The question addressed here is which strain along [0001] under uniaxial stress brings the transverse strain of MgCd3O4 (P3m1) to -0.408 %, to within 0.040 %, and it is answered by a series of AM05 calculations with Quantum ESPRESSO. Within the present set of calculations, the setting can take only the values -1, -0.5, +0.5 and +1 %, and values in between are not accessible.

At +0.5 %, the starting point of the search, the result is -0.196 %.

As the current result is too high and a crystal that is stretched in one direction usually shrinks across it, the search continues on the side this indicates, with +1 %. That run gives -0.404 %.

This lies within the tolerance around the target of -0.408 %, so the search ends here after two runs.